Which of 8 crystals that contain tantalum has a Debye temperature of 331.82 K, within 10.00 K? To find out, I calculated the Debye temperature for one candidate at a time. I used PET-OMAD-S in UPET.

Earlier calculations provide the mean nearest-neighbour distance of all candidates. These values are listed below.

| candidate | structure | mean nearest-neighbour distance (Å) |
|---|---|---|
| Ti2TaVMo2 | Pmma | 2.678 |
| LiTaO3 | P6_322 | 2.004 |
| Ta3Nb3GaPt | R3 | 2.634 |
| TaW7 | Pm-3 | 2.599 |
| Ta3Nb3PN5 | C2 | 2.203 |
| TaNb2V2N5 | R3m | 2.113 |
| ZrTaN2 | P-6 | 2.150 |
| TaNb3BiAsP2 | Pmm2 | 2.576 |

Among crystals that contain tantalum, a larger mean nearest-neighbour distance mostly goes with a lower Debye temperature. This is known from earlier results. It helps us choose the next candidate.

1. First, Ta3Nb3PN5 is calculated. The result is 575.04 K.
2. The value lies above the target. A crystal with a larger mean nearest-neighbour distance is therefore next. This is Ti2TaVMo2, at 2.678 Å. The result is 319.04 K.
3. From the last two results, a straight line points to a mean nearest-neighbour distance near 2.654 Å. Among those left, Ta3Nb3GaPt has the closest value, 2.634 Å. The calculation gives 306.35 K.
4. With Ta3Nb3GaPt, the search moved in the wrong direction. This goes against the rule of thumb. Other things besides the mean nearest-neighbour distance must matter. The next step follows. Since the value is too low, the search moves to a smaller mean nearest-neighbour distance. The next candidate is TaNb3BiAsP2, with 2.576 Å. It gives 330.56 K.

With 330.56 K, TaNb3BiAsP2 is a match. In total, four runs were made.